# The density of AlGa3P2N2 (P3m1) as a function of biaxial strain in the (11-20) plane

The question is which biaxial strain in the (11-20) plane gives AlGa3P2N2 (P3m1) a density of 4.477 g/cm³, within 0.010 g/cm³. Runs at several settings with PBEsol in VASP answer it. For reference, the available settings are -2, -1, 0, +1 and +2 %, and no others.

At 0 %, the first calculation yields 4.375 g/cm³.

The value so far is too low. Since stretching a crystal usually lowers its density, the next run moves to -2 %, which gives 4.480 g/cm³.

With this, the target of 4.477 g/cm³ is reached within the tolerance, and no further runs are needed.